Which of 9 crystals of two elements reaches an effective electron mass of 0.58 mₑ within 0.02 mₑ? I address this with r2SCAN+D4 calculations in VASP, one candidate after another.

The table gives the minimum direct gap of every candidate, as obtained in earlier calculations.

| candidate | structure | minimum direct gap (eV) |
|---|---|---|
| Sb2O3 | Fd-3m | 3.7 |
| BSb | zinc blende | 2.9 |
| Mg2C | antifluorite | 2.0 |
| GaN | zinc blende | 2.2 |
| Bi2Se3 | R-3m | 0.7 |
| GaAs | wurtzite | 1.0 |
| Si3N4 | I-43d | 4.9 |
| GaSb | zinc blende | 0.5 |
| LiF | rock salt | 10.7 |

In earlier results for crystals of two elements, candidates with a larger minimum direct gap mostly showed a larger effective electron mass. I choose the next candidate accordingly.

The first candidate is LiF, for which I obtain 0.95 mₑ.

Too high. A crystal with a smaller minimum direct gap comes next, namely Sb2O3 at 3.7 eV, which gives 0.57 mₑ.

The value agrees with 0.58 mₑ within the tolerance, so this crystal is the answer to the search.